## Search across crystals that contain oxygen for a given volume per atom

Among 15 crystals that contain oxygen, we look for one whose volume per atom lies within 0.400 Å³ of 19.627 Å³. The calculations use MACE at the MACE-MPA-0 level, one candidate at a time.

Each candidate's mean atomic mass has already been determined and is shown in the following table.

| candidate | structure | mean atomic mass (u) |
|---|---|---|
| SiCO4 | C222_1 | 17.3 |
| HfMoO5 | I4mm | 50.6 |
| Sn2Sb2O7 | Fd-3m | 53.9 |
| CaLa2BiO6 | R-3 | 62.3 |
| MnAu4O4 | I-42m | 100.8 |
| HfTi2N2O | I4mm | 53.0 |
| Mg2ZnHgO4 | P4mm | 47.3 |
| Bi4AsBrO4 | C2/m | 105.5 |
| Li5TaO5 | C2/m | 26.9 |
| AlFeBi2O6 | Amm2 | 59.7 |
| SiO2 | Cmcm | 20.0 |
| BaCaSn2O6 | Amm2 | 51.1 |
| LaO2 | I4/mmm | 57.0 |
| TiNbO4 | P2_1 | 34.1 |
| MgHgO2 | P-4m2 | 64.2 |

The choice of candidate is guided by earlier results for crystals that contain oxygen: in these, the mean atomic mass and volume per atom mostly rise together, so a higher mean atomic mass points to a larger volume per atom. The first candidate is MnAu4O4, with a calculated volume per atom of 15.524 Å³. Too low. The next choice is Bi4AsBrO4, whose mean atomic mass of 105.5 u is higher, and it yields 20.008 Å³. As this falls within the tolerance, the search ends with this crystal after two runs.